### Effective hole mass of crystals of three elements: search for a set value

Of 11 crystals of three elements, one with an effective hole mass of 2.241 mₑ, within 0.020 mₑ, is sought. Each candidate is calculated in turn with HSEsol in VASP 6.6.1.

For each candidate, the band gap is already available from earlier calculations:

| candidate | structure | band gap (eV) |
|---|---|---|
| LiGaS2 | I-42d | 4.3 |
| CsNa2As | Heusler | 1.3 |
| ZnBeS2 | Pmc2_1 | 4.2 |
| CsNa2P | Heusler | 1.5 |
| GaAuS2 | I-42d | 1.0 |
| TiNiGe | half-Heusler | 0.9 |
| ZnBeTe2 | Pmc2_1 | 2.3 |
| Zn3HgSe4 | P-4m2 | 1.5 |
| CsNa2Sb | Heusler | 1.2 |
| CsNa2Bi | Heusler | 0.6 |
| YGaO3 | R3c | 5.8 |

The choice is guided by earlier results for crystals of three elements, in which those with a larger band gap mostly also have a larger effective hole mass. Starting with CsNa2P, the effective hole mass comes out as 0.332 mₑ. Below the target, so the choice moves to a larger band gap. YGaO3 (5.8 eV) gives 2.245 mₑ. The target is 2.241 mₑ, and this crystal meets it. Total: two runs.